### Finding the right share of Pd replaced by Zn for a chosen lattice parameter c in CdPd5As (P4/mmm)

For CdPd5As (P4/mmm), the aim is a lattice parameter c of 6.9361 Å, within 0.0080 Å. The question is what share of Pd replaced by Zn gets there, and r2SCAN calculations in VASP answer it. Not every setting is open to calculation. Runs can be carried out at 0, 5, 10 and 20 % only.

Starting at 20 %, the calculation gives 6.8771 Å.

A shortfall at the very edge of the range tells us where not to look. The search therefore continues on the one remaining side with 10 %, which returns 6.9323 Å.

This lands close enough to the target of 6.9361 Å, and the search stops there.